The task is to identify which of 13 crystals that contain boron reaches a formation energy of −0.91 eV/atom within 0.06 eV/atom. Calculations with LDA in SIESTA treat one candidate at a time. The volume per atom of the candidates, as obtained in earlier calculations, is summarised in the following table.

```json
[
  {"candidate": "AlBAs2", "structure": "P-3m1", "volume per atom (Å³)": 17.60},
  {"candidate": "B3AsPN", "structure": "P3m1", "volume per atom (Å³)": 10.29},
  {"candidate": "Al2In3BAs6", "structure": "Cm", "volume per atom (Å³)": 23.38},
  {"candidate": "B3As2N", "structure": "P3m1", "volume per atom (Å³)": 11.00},
  {"candidate": "ScBN2", "structure": "R3m", "volume per atom (Å³)": 9.57},
  {"candidate": "Ga2BSbAs2", "structure": "P3m1", "volume per atom (Å³)": 20.82},
  {"candidate": "BaPt2B2", "structure": "I4/mmm", "volume per atom (Å³)": 16.82},
  {"candidate": "YAl3B2N6", "structure": "Cm", "volume per atom (Å³)": 10.31},
  {"candidate": "Al2B2PN3", "structure": "Cm", "volume per atom (Å³)": 10.49},
  {"candidate": "Al3B5Sb8", "structure": "Imm2", "volume per atom (Å³)": 23.55},
  {"candidate": "BN", "structure": "P-6m2", "volume per atom (Å³)": 8.41},
  {"candidate": "InBP2", "structure": "P-4m2", "volume per atom (Å³)": 17.36},
  {"candidate": "AlBAsN", "structure": "P3m1", "volume per atom (Å³)": 13.37}
]
```

Among crystals that contain boron, a larger volume per atom mostly goes with a higher formation energy, according to earlier results. The search makes use of this.

For AlBAsN, the first candidate, the calculation gives −0.53 eV/atom.

Because the result is too high, YAl3B2N6 is calculated next. Its volume per atom of 10.31 Å³ is smaller, and it yields −1.37 eV/atom.

From a linear estimate, the target corresponds to a volume per atom of about 11.99 Å³. The search continues with B3As2N, whose volume per atom of 11.00 Å³ is nearest, and obtains −0.04 eV/atom.

This result is too high, so the next candidate has a smaller volume per atom: Al2B2PN3, with 10.49 Å³. It gives −0.87 eV/atom.

With this result the search for a crystal matching −0.91 eV/atom is complete.